**Exercise: tuning the lattice parameter a of OsB2 (Pmmn) through the share of B replaced by C**

The task is to find the share of B replaced by C that brings the lattice parameter a of OsB2 (Pmmn) to 2.8621 Å, within 0.0020 Å. Each run is a calculation with PBEsol in VASP 6.6.1. Only the settings 0, 6.25, 12.5 and 25 % are available for the calculations.

At 12.5 %, the calculation gives 2.8514 Å.
The value falls short of the target. We do not yet know the direction of change, so a second run is made at 0 %. The result is 2.8660 Å.
We draw a straight line through the last two results. It meets the target near 3.3 %. We run at 6.25 %, the closest setting, and get 2.8610 Å.
The value matches the target within the tolerance. The search is complete after three runs.